## Screening crystals that contain aluminium for a specified volume per atom

This entry documents a search among 13 crystals that contain aluminium for a volume per atom of 27.353 Å³ (tolerance 0.700 Å³), evaluating candidates individually with PET-OMat-S in UPET.

Listed below is the mean atomic mass of each candidate, which is known beforehand.

| candidate | structure | mean atomic mass (u) |
|---|---|---|
| AlSb | Pa-3 | 74.4 |
| YSc8AlGa2N12 | C2/m | 32.6 |
| AlGaCdTe2S2 | C2 | 75.5 |
| AlInB2N4 | P3m1 | 27.4 |
| Mg2NbAlO6 | R3 | 26.4 |
| ZrMn4Al8 | I4/mmm | 40.5 |
| Al7CuRu8 | I4/mmm | 66.3 |
| Ti2Al6CuPt3 | Cmmm | 75.5 |
| Ti2AlCu | Cmmm | 46.6 |
| CrAlMo | I4mm | 58.3 |
| Li2AlFeO4 | Pmn2_1 | 20.1 |
| YScAl8In2N12 | Cm | 31.1 |
| Nb3Al4C6 | R-3m | 35.3 |

Earlier results for crystals that contain aluminium show that those with a higher mean atomic mass mostly have a larger volume per atom. This guides the choice of the next candidate.

The first calculation, for ZrMn4Al8, yields 14.248 Å³. This result is too low. A crystal with a higher mean atomic mass is therefore next. This is AlGaCdTe2S2, with a mean atomic mass of 75.5 u. It gives 28.484 Å³. On a straight line through the last two points, the target corresponds to a mean atomic mass of approximately 72.7 u. The nearest remaining crystal, AlSb (74.4 u), gives 27.466 Å³. As the result falls within the tolerance, this crystal is the one the search was for.